Which share of Se replaced by S brings the effective electron mass of In2CdSe4 (I-4) to 0.18 mₑ within 0.01 mₑ? Runs with PBEsol in SIESTA answer this. The search is limited to 0, 25, 50, 75 and 100 %. Runs at other settings are not possible.

Starting at 25 % yields 0.11 mₑ.

That is too low. We need a second point to see the trend and choose 50 %. The result is 0.13 mₑ.

The change was in the right direction but too small. A run further on, at 100 %, gives 0.18 mₑ.

The value is close enough. The search ends after three runs.